## ZrHfO4 (Pc): matching a target mean nearest-neighbour distance by adjusting the biaxial strain in the (100) plane

The question here is at which biaxial strain in the (100) plane the mean nearest-neighbour distance of ZrHfO4 (Pc) reaches 2.0578 Å, within 0.0009 Å. We answer it with LDA calculations in VASP 6.6.1. Runs can be done at -2, -1, 0, +1 and +2 %, but not at any setting in between or beyond.

We start at 0 % and get 2.0622 Å. Physics helps here: stretching a crystal usually moves its atoms apart. As the current value is too high, we move to -1 %. The result is 2.0573 Å. That meets the target of 2.0578 Å. The search is complete after two runs.